Extinction coefficient at 589 nm of Bi2TeSe2 (R-3m) as a function of strain along [0001] under uniaxial stress

This section determines the strain along [0001] under uniaxial stress at which Bi2TeSe2 (R-3m) has an extinction coefficient at 589 nm of 1.576, within 0.020, using HSE06+D3 in VASP. Runs are restricted to 0, +1.2, +2.4 and +3.6 %, and no intermediate settings can be computed.

Starting at 0 %, the calculation yields 1.694.

A value that is too high, from a first run at an extreme setting, leaves settings on one side only. Next in line was +2.4 %, which gave 1.486.

A straight line through the last two runs reaches the target at about +1.4 %. The nearest available setting is +1.2 %, which gives 1.580.

With this, the search is complete after three runs.